# Among crystals of space group P-4m2 that contain copper: finding a crystal with a given elastic constant C12

The task was to find a crystal with an elastic constant C12 of 136.0 GPa, within 6.0 GPa, among 13 crystals of space group P-4m2 that contain copper. Calculations used PET-OMat-S in UPET 0.3.1, one crystal after another.

The formation energy of every candidate was already known from earlier calculations. Here they are.

```
candidate   formation energy (eV/atom)
NaMgCuTe2                        -0.49
MgCuS2                           -0.70
Co4Ni3Cu                          0.03
Mn2CuAuAs2                        0.02
RbTiCuN2                         -0.56
Fe2Co3Cu3                         0.10
Cu7Ag2Pd3                        -0.06
NaZnCuTe2                        -0.31
KCuWN2                            0.13
V2Cu3Ir3                         -0.13
Co2Ni3Cu3                         0.09
ZrTlCuN2                         -0.35
FeNi3CuPt3                       -0.16
```

For crystals of space group P-4m2 that contain copper, earlier data linked formation energy and elastic constant C12. A higher formation energy mostly came with a higher elastic constant C12. That guided which candidate we tried.

The first candidate was Cu7Ag2Pd3. Its elastic constant C12 came out as 127.6 GPa.

The result was below the target. We chose Mn2CuAuAs2, whose formation energy was higher at 0.02 eV/atom. It gave 102.9 GPa.

Against the rule of thumb, Mn2CuAuAs2 took us further from the target. Clearly formation energy was not the only factor. The search continued. To bring the result up, we pick a crystal with a higher formation energy, namely Fe2Co3Cu3 (0.10 eV/atom), and obtain 134.8 GPa.

Fe2Co3Cu3 met the target with 134.8 GPa. We stopped after three runs.